At what shear strain between [001] and [010] does the mean nearest-neighbour distance of CoNiSi2 (Pmm2) come to 2.3458 Å, within 0.0006 Å? To answer this, we carried out PET-OMat-S calculations with UPET. Only the settings 0, +1.5, +3 and +4.5 % are accessible in these calculations.

The search begins at 0 %, with a result of 2.3489 Å. Because the first run was made at an extreme setting and its value came out too high, the search can move in one direction only. With +3 %, the result is 2.3422 Å. A straight line through the last two runs reaches the target at about +1.4 %. The nearest available setting is +1.5 %, which gives 2.3456 Å. At +1.5 %, the result of 2.3456 Å lies within the tolerance, and the search ends after three runs.

All of the runs described in this section are summarized below, in the sequence in which they were performed.

| strain (%) | mean nearest-neighbour distance (Å) |
|---|---|
| 0 | 2.3489 |
| 3 | 2.3422 |
| 1.5 | 2.3456 |